To identify which of 11 sheets that contain tellurium reaches an effective electron mass of 0.40 mₑ within 0.01 mₑ, the effective electron mass is calculated candidate by candidate with r2SCAN+rVV10 as implemented in VASP 6.6.1. The band gap of each candidate, known from earlier calculations, is listed in the following table.

| candidate | form | band gap (eV) |
|---|---|---|
| PbBi2Te4 | 2 layers | 0.925 |
| Bi3SbTe5Se | 2 layers | 0.742 |
| MoTe4Br | 2 layers | 1.156 |
| ScInTe3 | 2 layers | 0.817 |
| Sb4Te3Se3 | 2 layers | 0.326 |
| ScBiTe2S | single layer | 1.153 |
| GeSnSb4Te8 | 2 layers | 0.480 |
| MoTeSe | single layer | 1.381 |
| BiSbTe2S | 2 layers | 0.741 |
| SnSb2Te4 | single layer | 0.765 |
| Bi2Te3 | single layer | 1.296 |

Among sheets that contain tellurium, a larger band gap has been found in earlier results to go mostly with a larger effective electron mass, and the selection was guided accordingly.

The first crystal examined is PbBi2Te4, and its effective electron mass is 0.11 mₑ. This result is too low, so a crystal with a larger band gap is taken next: MoTeSe, with a band gap of 1.381 eV. It gives 0.57 mₑ. A straight line through the last two results places the target at a band gap of about 1.212 eV. Of the remaining candidates, MoTe4Br comes nearest (1.156 eV) and gives 0.39 mₑ. The target of 0.40 mₑ is reached within the tolerance, and the search was completed after three runs with this crystal.